Task: find the strain along [111] under uniaxial stress at which Li2Se (antifluorite) has an isotopically pure lattice thermal conductivity at 300 K of 13.2 W/(m K) (tolerance 0.1 W/(m K)). Calculations are run with PET-MAD-S 1.6 in UPET 0.3.1. The available settings are limited to -2, -1, 0, +1 and +2 %.

At 0 %, 12.4 W/(m K) is obtained.

This is too low. The direction is not known from one run, so a second run is made at -1 %. It gives 13.2 W/(m K). The result lies within the tolerance of the target, so the search was ended after two runs.